For B2SbAs (R3m), the phonon-limited hole mobility at 300 K should reach 2927.16 cm²/(V s), give or take 20.00 cm²/(V s). The setting varied is the strain along [0001] under uniaxial stress, and each run uses PBEsol in Quantum ESPRESSO 7.5. The mobility also draws on other calculations: HSE06 bands from VASP, and GGA electron–phonon couplings from Quantum ESPRESSO. Runs are available only at the following settings: -0.75, 0, +0.75 and +1.5 %.

The first run, at +0.75 %, gives 3207.25 cm²/(V s). That is too high. One run does not show which way to go, so a second run follows at +1.5 %. It gives 3277.53 cm²/(V s). Since the result moved away from the target, the next run is made at -0.75 %, on the opposite side. It yields 2917.49 cm²/(V s). The result lies within the tolerance, and the search is finished.

Here is the full list of runs, kept in the order in which they were made.

```
strain (%)  hole mobility at 300 K (cm²/(V s))
0.75                                   3207.25
1.5                                    3277.53
-0.75                                  2917.49
```